The question addressed is at which biaxial strain in the (0001) plane the mean nearest-neighbour distance of AlGa2As3 (P3m1) reaches 2.442 Å, within 0.002 Å. This is answered by PBEsol calculations in VASP. For this question, results can be obtained at -2.25, -1.5, -0.75 and 0 % only.

A first run was made at 0 %, giving 2.453 Å.

It is known that stretching a crystal usually moves its atoms apart. As the current value is too high, -0.75 % is chosen for the next run, and a value of 2.443 Å is obtained.

As the target is reached within the tolerance, the search is stopped. Two runs were made in all.